Goal: among 13 crystals that contain aluminium, find one with a density of 6.87 g/cm³, within 0.10 g/cm³. Density is calculated one candidate at a time with PET-OMAD-S in UPET. Available beforehand: mean atomic mass for every candidate.

```
candidate              mean atomic mass (u)
Al3In2Sb2P3 (Cm)                         65
LaY3Al8 (P-4m2)                          52
Al2Ga3SbN6 (P3m1)                        39
Ti3V3Al2C4 (P3m1)                        33
Ti6Ta5NbAl12 (I4/mmm)                    67
LiAl2Hg2 (P4/nmm)                        92
AlGaCu2S4 (I-4)                          44
Sc2AlBN4 (Cm)                            23
Sc2AlInN4 (P2/m)                         36
Sc2AlN3 (Immm)                           26
Sc2AlInN4 (R-3m)                         36
AlCu (NiAs type)                         45
Zn2AlAg2As (P4mm)                        75
```

Earlier results for crystals that contain aluminium show that a higher mean atomic mass mostly comes with a higher density. This guides the choice of candidate.

1. Al3In2Sb2P3 is run first and gives 4.20 g/cm³.
2. This lies below the target. A crystal with a higher mean atomic mass is tried next: LiAl2Hg2, at 92 u. The result is 7.34 g/cm³.
3. Result too high. Next candidate Zn2AlAg2As, mean atomic mass 75 u, lower than before. Result 7.36 g/cm³.
4. Zn2AlAg2As moves away from the target despite its mean atomic mass. The rule of thumb is only rough. Result too high. Next candidate Ti6Ta5NbAl12, mean atomic mass 67 u, lower than before. Result 6.93 g/cm³.

Target met. This crystal ends the search after four runs.